Our aim was to tune the biaxial strain in the (100) plane until the minimum direct gap of TaVO5 (Pmn2_1) came within 0.006 eV of 1.953 eV. All runs were done in the unnamed plane-wave code with PBE. Our choice was restricted to the settings we could actually run, which were -3, -1.5, 0, +1.5 and +3 %.

The first run, at 0 %, gives 1.874 eV. That falls short of the target. To find out which direction helps, we made a second run at +3 % and got 1.949 eV. That lies within the tolerance of the target, so no more runs are needed.